The search described here concerns the share of Nb replaced by Ta at which the formation energy of Nb3W3C5 (Cm) attains −0.3291 eV/atom, allowing a deviation of 0.0010 eV/atom. It relies on calculations with PBEsol, run in GPAW. For this purpose, computations are limited to the values 0, 33.3, 66.7 and 100 %.

The starting point is 66.7 %, which gives −0.3156 eV/atom. This value is too high, and a single run does not indicate in which direction to proceed. A second run is therefore made at 0 %, giving −0.3290 eV/atom. This value lies within the tolerance, and the search concludes.